GaCuO2 (R-3m): reaching a target band gap by varying the pressure

Target: a band gap of 1.418 eV for GaCuO2 (R-3m), within 0.010 eV. The pressure is varied. Runs use r2SCAN in the unnamed code. Runs are available only at 0, 2.5, 5, 7.5 and 10 GPa.

Starting at 0 GPa gives 1.297 eV. The first run sat at an extreme setting and came out too low. That leaves settings on one side only. 5 GPa is next. It gives 1.420 eV. This is within the tolerance. The search ends. Interpolating between the runs gives about 4.92 GPa for exactly 1.418 eV.